**Search for the strain along [001] under uniaxial stress at which ZrNbCN (P4/mmm) reaches a set density**

Aim: the strain along [001] under uniaxial stress that brings the density of ZrNbCN (P4/mmm) to 7.644 g/cm³, within 0.004 g/cm³. Method: PBEsol in VASP. My calculations are restricted to the settings -1.5, -1, -0.5 and 0 %, so I cannot evaluate any value in between.

I begin with a run at 0 % and obtain 7.590 g/cm³. The result so far is too low. Since stretching a crystal usually lowers its density, I move to -0.5 %, which gives 7.617 g/cm³.

A straight line through the last two runs reaches the target at about -1.00 %. The nearest available setting is -1 %, which gives 7.644 g/cm³. This is within the tolerance, so I stop here.